# The bulk modulus of crystals that contain nitrogen and a search for a set value

The task is to find which of 13 crystals that contain nitrogen has a bulk modulus of 160.66 GPa, to within 7.00 GPa. We work through the candidates one by one. The calculations use SevenNet-0 in SevenNet.

For each candidate, the formation energy is already known from earlier calculations. The table shows these values.

| candidate | formation energy (eV/atom) |
|---|---|
| Sr6SeCN2 (P4/mmm) | −0.35 |
| TaNb3N4 (C2) | −0.97 |
| Ti2NbN3 (C2/m) | −1.51 |
| AlGaInN3 (I4mm) | −0.28 |
| Mg4SiGeSn2N8 (P1) | −0.65 |
| HfTi6N7 (C2/m) | −1.79 |
| ScAlN2 (R-3m) | −1.54 |
| AsP2N5 (Cm) | 0.03 |
| YSc3InN5 (R3m) | −1.45 |
| ZrHf2N2 (R3m) | −1.48 |
| Zr2HfTi3N6 (P3m1) | −1.73 |
| TaNbN2 (P-6) | −0.93 |
| Nb4CN2 (I4/mmm) | −0.79 |

The choice was guided by earlier results for crystals that contain nitrogen. In that group, those with a higher formation energy mostly have a lower bulk modulus. The search begins with TaNb3N4. Its bulk modulus is 318.09 GPa. This is too high. So we pick a crystal with a higher formation energy: AlGaInN3, with −0.28 eV/atom. It gives 165.41 GPa. With 165.41 GPa, AlGaInN3 meets the target. The search took two runs in total.